Among 11 crystals of three elements, one with a minimum direct gap within 0.090 eV of 2.714 eV is sought. Calculations with rev-vdW-DF2 in CP2K are run for one candidate at a time.

The table below lists the mean nearest-neighbour distance of each candidate, taken from earlier calculations.

| candidate | structure | mean nearest-neighbour distance (Å) |
|---|---|---|
| KTaO3 | cubic perovskite | 2.1583 |
| Pt2SnS6 | P-31m | 2.4331 |
| WTeS | P-3m1 | 2.5423 |
| WSeS | Pm | 2.4622 |
| BaLiAs | P-6m2 | 2.9018 |
| SnPbO3 | cubic perovskite | 2.2435 |
| GaAl3N4 | Pm | 1.9058 |
| Cd2Bi2Se5 | P-3m1 | 2.8783 |
| GeSnTe2 | Pmc2_1 | 2.8706 |
| Lu4Ti3O12 | R-3 | 1.9936 |
| SiSnC2 | P-6m2 | 1.9533 |

Earlier results for crystals of three elements show that those with a larger mean nearest-neighbour distance mostly have a smaller minimum direct gap. This guides the choice of candidates.

First in line is Pt2SnS6, with a minimum direct gap of 1.021 eV.

With the result too low, GaAl3N4 follows, having a smaller mean nearest-neighbour distance of 1.9058 Å. It gives 3.422 eV.

A straight line through the last two results puts the target at a mean nearest-neighbour distance of about 2.0613 Å. Of the remaining candidates, Lu4Ti3O12 comes nearest (1.9936 Å), and it gives 2.656 eV.

This is the crystal that was looked for, so the search ends here.